Finding the biaxial strain in the (001) plane that gives ScIn3 (Cu3Au type) a wanted strain normal to the plane

At which biaxial strain in the (001) plane does ScIn3 (Cu3Au type) have a strain normal to the plane of −0.7 %, within 0.2 %? To find out, we run PBEsol calculations in VASP 6.6.1 at several settings. Calculations are available only at -2, -1, +1 and +2 %, so the answer has to be chosen from among these settings.

Starting at +2 %, the result is −1.5 %. As the value we have is too low, we use the fact that a crystal that is stretched in a plane usually gets thinner across it to decide where to go next. This points to −1 %, for which the calculation gives 0.7 %. On a straight line through the last two points, the target lies at about +0.9 %. The closest setting we can use is +1 %, and there the result is −0.7 %. This meets the target of −0.7 % within the tolerance, which ends the search.